Which of 11 crystals of space group Cm that contain germanium has a shear modulus of 140.70 GPa, within 5.00 GPa? The shear modulus is calculated for one candidate at a time with MACE-MPA-0 in MACE. Earlier calculations give the formation energy of every candidate. These values are collected in the following table.

```
candidate     formation energy (eV/atom)
AlGa3GeSb2Te                       −0.16
Si3GeSn2                            0.11
Si7GeSn2                            0.08
TaW2Si5Ge                          −0.30
Y2SiGeO7                           −3.08
VW2Si5Ge                           −0.31
WMo2Si5Ge                          −0.39
TaW3Si4Ge4                         −0.17
Si6GeSn2C3                          0.34
NbW2Si5Ge                          −0.33
Si5Ge6Pb                            0.10
```

Among crystals of space group Cm that contain germanium, a higher formation energy has in earlier results mostly gone together with a lower shear modulus. The search draws on this tendency. Starting with Si3GeSn2, we obtain 25.66 GPa. The value lies below the target. A lower formation energy is called for, and NbW2Si5Ge, at −0.33 eV/atom, gives 157.44 GPa. By a linear estimate from the last two results, the target corresponds to a formation energy near −0.27 eV/atom. The closest remaining candidate is TaW2Si5Ge (−0.30 eV/atom), which yields 160.29 GPa. For TaW2Si5Ge, the value moved the wrong way. So the formation energy does not decide the matter alone. The search proceeds. The next candidate, Si7GeSn2, has a higher formation energy of 0.08 eV/atom, since the last result was too high. It gives 33.55 GPa. A linear estimate gives a formation energy of about −0.24 eV/atom for the target. Of the candidates left, TaW3Si4Ge4 lies closest, at −0.17 eV/atom. It gives 143.79 GPa. The tolerance is satisfied. The search ends with this crystal.